### Determination of the biaxial strain in the (100) plane that sets the strain normal to the plane of Ni4B3 (C2/c)

Target: a strain normal to the plane of -0.71 % for Ni4B3 (C2/c), within 0.10 %. Parameter: biaxial strain in the (100) plane. Method: PBE in VASP. Runs are limited to -2, -1, +1 and +2 %.

At -1 %, the calculated value is 0.75 %. The current result is too high. Since a crystal that is stretched in a plane usually gets thinner across it, the next run uses +2 %, on the side this indicates. It gives -1.40 %. A straight line through the last two points meets the target at about +1.0 %, so the next run is at +1 %, the nearest available setting. It gives -0.70 %. The result is within the tolerance, so no further runs are needed. Total: three runs.